**Locating the biaxial strain in the (001) plane at which GeO2 (rutile) attains a given minimum direct gap**

Using PBE in GPAW, we determined the biaxial strain in the (001) plane required for the minimum direct gap of GeO2 (rutile) to equal 1.06 eV within 0.01 eV. Runs are available at -1, -0.5, 0, +0.5 and +1 % and at no other settings.

An initial calculation at 0 % returned 1.14 eV. The value is too high, and one point alone does not indicate the direction of the trend. A second run at -1 % gave 1.22 eV. From a linear estimate through the last two runs, the target should be reached at roughly +1.00 %. At +1 %, the closest accessible setting, the value was 1.07 eV. This meets the target: at +1 %, the value is 1.07 eV, reached after three runs.

A complete record of these runs, given in the order in which they were performed, appears in the table below.

| strain (%) | minimum direct gap (eV) |
|---|---|
| 0 | 1.14 |
| -1 | 1.22 |
| 1 | 1.07 |